### Matching a set maximum atomic spin moment among crystals of three elements

The task is to find, among 8 crystals of three elements, one whose maximum atomic spin moment is 4.69 μB within 0.09 μB. Calculations use PBE+U in VASP, one crystal at a time. The volume per atom of each candidate, known from earlier calculations:

```
candidate   structure  volume per atom (Å³)
EuSi2B2        I4/mcm                  17.6
EuMnS2           Pnma                  22.9
GdMg2Ag9     P6_3/mmc                  20.4
EuRe4Ge2         Pnnm                  17.9
Gd2Cr15Fe2       R-3m                  13.7
GdMgSn           Pnma                  26.1
GdGa3Co2         Cmcm                  16.1
TiFeO3            R-3                  10.9
```

Earlier results show a pattern for crystals of three elements. Those with a larger volume per atom mostly also have a larger maximum atomic spin moment, which guides the next pick.

For GdGa3Co2, the first candidate, the result is 6.94 μB. Too high. Next comes TiFeO3, with a smaller volume per atom of 10.9 Å³, giving 3.74 μB. A straight line through the last two results puts the target at a volume per atom of about 12.4 Å³. Of those left, Gd2Cr15Fe2 comes nearest (13.7 Å³) and gives 6.93 μB. Outcome: no match. The results and the search rule set a window for volume per atom from 10.9 Å³ to 13.7 Å³. No untried candidate lies in the window. The closest result was 3.74 μB, for TiFeO3.